**Finding the right pressure for a chosen Fermi velocity in Al2Pt (antifluorite)**

The task is to find the pressure at which Al2Pt (antifluorite) has a Fermi velocity of 10.427 ×10⁵ m/s, within 0.004 ×10⁵ m/s, using r2SCAN calculations in the unnamed plane-wave code. Runs are possible at 0, 1.5, 3 and 4.5 GPa, and at no other settings.

At 0 GPa, the starting point, the result is 10.370 ×10⁵ m/s.

With the first run at a limit of the range and its value too low, the remaining candidates all lie on one side. Trying 3 GPa next gives 10.428 ×10⁵ m/s.

Close enough: the search is complete.